This section searches 8 crystals of the Cu3Au type for one with an elastic constant C44 of 124.1 GPa, within 4.0 GPa, calculating one candidate at a time with LDA in CP2K.

The table below lists the mean nearest-neighbour distance of each candidate, taken from earlier calculations.

\begin{tabular}{lr}
\hline
candidate & mean nearest-neighbour distance (Å) \\
\hline
YAl3 & 2.95 \\
YGa3 & 2.95 \\
YIn3 & 3.19 \\
ZnNi3 & 2.46 \\
TiZn3 & 2.70 \\
Ni3Ge & 2.46 \\
CaCd3 & 3.18 \\
CaPb3 & 3.38 \\
\hline
\end{tabular}

Among crystals of the Cu3Au type, a larger mean nearest-neighbour distance has mostly gone with a lower elastic constant C44 in earlier results, and the search uses this as a guide.

A first calculation, for YGa3, yields an elastic constant C44 of 45.2 GPa.

For ZnNi3, chosen for its smaller mean nearest-neighbour distance of 2.46 Å after a result that was too low, the calculation gives 125.5 GPa.

That is close enough to 124.1 GPa, so the search stops after two runs.